## A target entropy at 298 K among crystals of three elements

I have 11 crystals of three elements to choose from and want one with an entropy at 298 K of 39.37 J/(K·mol of atoms), within 0.90 J/(K·mol of atoms). The entropy at 298 K is calculated with PET-OMAD-S in UPET, candidate by candidate.

From earlier calculations I already know the volume per atom of each candidate:

```
candidate              volume per atom (Å³)
Ga3BAs4 (P-43m)                      20.131
Y4P3S (Pm-3m)                        21.580
Mg6BiSb3 (Cm)                        26.133
TiIrSb (half-Heusler)                19.091
InAlN2 (R-3m)                        10.376
LiIn2Ru (Heusler)                    16.604
WMoSi4 (P4/mmm)                      13.327
Zn3CdTe4 (P-43m)                     29.505
ScInN2 (I-42d)                       14.834
CdHg2S3 (I-4m2)                      25.117
Zn4Te3Se (P-4m2)                     26.536
```

I choose the next candidate using a trend from earlier results: in crystals of three elements, a larger volume per atom mostly comes with a higher entropy at 298 K.

The first candidate is Ga3BAs4. Its entropy at 298 K comes out as 29.89 J/(K·mol of atoms). The result lies below the target. Next I take Zn4Te3Se, with a larger volume per atom of 26.536 Å³, and obtain 39.98 J/(K·mol of atoms). So this is the crystal the search was after, and I stop here.